At which thickness of a film with (11-20) faces does the band gap of Al2SbP (R3m) reach 0.51 eV, within 0.05 eV? PBE calculations in GPAW with local orbitals answer this. You can run the calculation at 4.1, 8.3, 12.4 and 16.6 Å, but at no other setting.

Starting point: 4.1 Å, giving 1.88 eV. Since the first run, at an extreme setting, came out too high, the search can only move in one direction. 8.3 Å is next and yields 0.97 eV.

Right direction, too small a step. The next run is further on, at 16.6 Å, and gives 0.52 eV. That meets the target 0.51 eV within the tolerance. Search complete after three runs.

For reference, the following table collects the runs described above in the order in which they were made.

<table>
<tr><th>thickness (Å)</th><th>band gap (eV)</th></tr>
<tr><td>4.1</td><td>1.88</td></tr>
<tr><td>8.3</td><td>0.97</td></tr>
<tr><td>16.6</td><td>0.52</td></tr>
</table>